The biaxial strain in the (111) plane needed for a target minimum direct gap in Li2O (antifluorite)

The question for this entry: at which biaxial strain in the (111) plane does the minimum direct gap of Li2O (antifluorite) reach 7.26 eV, within 0.02 eV? We answer it with HSE06@PBE calculations in GPAW 26.7.0. We did not relax the structures again here. They come from an earlier relaxation with r2SCAN. Only -2, -1, 0, +1 and +2 % are available as settings for a run.

We start at 0 % and get 7.21 eV.
Too low, but one point says nothing about the direction. A second run at −2 % gives 7.35 eV.
From the last two runs, a straight line predicts the target at roughly −0.7 %. The nearest setting on offer is −1 %. It yields 7.26 eV.
This is within the tolerance, and the search is complete after three runs.